Search for the thickness of a film with (110) faces that brings the band gap of SnSeS (Imma) to 0.67 eV, within 0.03 eV, using PBEsol calculations in the unnamed plane-wave code. The available settings are 5.3, 8, 10.6 and 13.3 Å. No runs are possible between or beyond them.

Run 1, at 10.6 Å, gives 0.52 eV. That is below the target. With only one point the direction is unclear, so a second run at 8 Å, giving 0.67 eV. This is close enough to 0.67 eV, so the search ends here, after two runs.